The question is at which biaxial strain in the (001) plane the in-plane stress of TiTaSiGe (Pmmm) reaches −2.93 GPa, within 0.40 GPa. Calculations with r2SCAN in GPAW answer it. Each run must use one of the settings -2, -1, +1 and +2 %.

Run one is at −1 %. It gives −2.03 GPa.

It is known that more stretching needs more tensile stress. The value reached so far is too high. The next run therefore uses −2 %. Its result is −4.11 GPa. The results for −2 % and −1 % straddle −2.93 GPa. The two settings are neighbours, so no setting lies between them. Neither result is close enough. The closest setting is −1 %, with a value of −2.03 GPa. The target would be reached at about −1.4 % on a straight line.